Finding a match for a specified volume per atom among crystals of space group I-4m2

To find a crystal among 12 crystals of space group I-4m2 whose volume per atom equals 14.27 Å³ within 0.40 Å³, we calculated the volume per atom candidate by candidate using MS2 in GPAW.

The table below gives the known mean atomic mass for every candidate.

| candidate | mean atomic mass (u) |
|---|---|
| Al2GaP3 | 36.1 |
| GaB2P3 | 30.7 |
| In2AgAsSe2 | 95.1 |
| Ga3SbAs2 | 80.1 |
| AlIn2P3 | 58.3 |
| Cd2PbSe3 | 111.5 |
| In3SbAs2 | 102.7 |
| Al3As2P | 43.6 |
| ZrHfSe4 | 97.6 |
| ZnCd2Se3 | 87.9 |
| Al3SbAs2 | 58.8 |
| AlGa2P3 | 43.2 |

Earlier results for crystals of space group I-4m2 link a higher mean atomic mass to a larger volume per atom in most cases, and this tendency served as a guide in choosing among them.

1. We began with Al3As2P, for which the calculation yields 22.10 Å³.
2. The value exceeds the target, and we therefore selected GaB2P3, whose mean atomic mass of 30.7 u is lower. Its calculation gives 14.30 Å³.

Its value matches the target of 14.27 Å³ within the tolerance, so this is the crystal that was sought.